Here we search for the biaxial strain in its plane at which the film height of GaInSeS (single layer) equals 3.13 Å to within 0.01 Å, using PET-OMAD-S in UPET. The settings we can compute are limited to -0.75, 0, +0.75 and +1.5 %.

Our first run is at 0 % and gives 3.16 Å.

The value is too high. With a single run we cannot yet tell the direction, so the next run is at +1.5 %, which gives 3.10 Å.

Drawing a straight line through the last two results puts the target at about +0.75 %. We run at +0.75 %, the closest setting available, and get 3.13 Å.

This meets the target of 3.13 Å within the tolerance, so no further runs are needed.